**Finding the strain along [100] under uniaxial stress that gives Sc2GaN3 (C2/m) a set minimum direct gap**

The minimum direct gap of Sc2GaN3 (C2/m) depends on the strain along [100] under uniaxial stress. We look for the setting that gives 1.20 eV, within 0.01 eV. Each run uses PBE in VASP. The runs exist for -3, -2, -1 and 0 %, and for no other settings.

At −1 % the calculation gives 1.16 eV. Too low. To find the direction we need a second point. At 0 % the result is 1.09 eV. We draw a straight line through the last two results. It hits the target near −1.6 %. We run at −2 %, the closest setting, and get 1.22 eV. We find no suitable setting. The target of 1.20 eV falls between the results for the neighbouring settings −2 % and −1 %. Both lie outside the tolerance. Of the two, −2 % comes closest with 1.22 eV. Interpolating in a straight line, we estimate the target at about −1.7 %.